**Biaxial strain in the (0001) plane as a handle on the Poisson's ratio of HfSiC2 (P3m1)**

At which biaxial strain in the (0001) plane does the Poisson's ratio of HfSiC2 (P3m1) reach 0.3390, to within 0.0020? We answer this with PBEsol calculations in Quantum ESPRESSO 7.5. Only the settings -1.6, -0.8, 0, +0.8 and +1.6 % are available for runs.

Starting at -1.6 %, we get 0.3625.

Since the first run already used a setting at the edge of the range and gave too high a value, only one direction is left. The run with 0 % gives 0.3392. This is within the tolerance, so the search ends here.